The target is a density of states near the Fermi level of 1.070 states/eV per atom for Fe2AsI (R3m), within 0.004 states/eV per atom, and the variable to adjust is the pressure. Each run was a calculation with LDA in SIESTA 5.4.2. The crystal structures had already been relaxed with rev-vdW-DF2 before these calculations were done. It should be said that runs could only be carried out at 1.5, 3, 4.5 and 6 GPa, and no intermediate settings were considered.

The search began with a run at 1.5 GPa, giving 1.021 states/eV per atom. The first run used the setting at one end of the available range, and the value it gave was too low. This meant that only the settings on one side of it were left to try, so the next run used 4.5 GPa, which gave 1.072 states/eV per atom. Since this is within the tolerance, the search stopped at this point, having taken two runs. An interpolation between the runs suggests that exactly 1.070 states/eV per atom corresponds to about 4.38 GPa.